Task: find the biaxial strain in the (0001) plane that gives CaPb2I6 (P3m1) a density of 5.52 g/cm³, within 0.01 g/cm³. The answer comes from PBE+D3(BJ) calculations done in Quantum ESPRESSO 7.5. Runs can only be done at -0.75, 0, +0.75 and +1.5 %.

The first run, at +1.5 %, gives 5.38 g/cm³.

So far the result is too low. It is known that stretching a crystal usually lowers its density. This points to +0.75 % as the next setting, which gives 5.43 g/cm³.

Drawing a straight line through the last two results puts the target near −0.60 %. The next run is at −0.75 %, the nearest setting available, and gives 5.52 g/cm³.

This is within the tolerance. The search is complete.